I looked for the strain along a shortest lattice vector under uniaxial stress at which GaSe (single layer) has a band gap of 3.080 eV, allowing 0.009 eV either way, using GLLB-SC in GPAW 26.7.0. Before these calculations, the structures were relaxed with r2SCAN. Please keep in mind that the runs are restricted to 0, +0.5, +1 and +1.5 %.

A first run at 0 % gave a value of 3.196 eV. With the extreme setting of the first run giving too high a result, every remaining candidate lay on a single side of it. Of these, +0.5 % was tried next, and the calculation returned 3.137 eV. A linear estimate from the last two runs places the target at about +0.98 %. I ran the nearest available setting, +1 %, and obtained 3.076 eV. With this result the target is met within the tolerance, after three runs.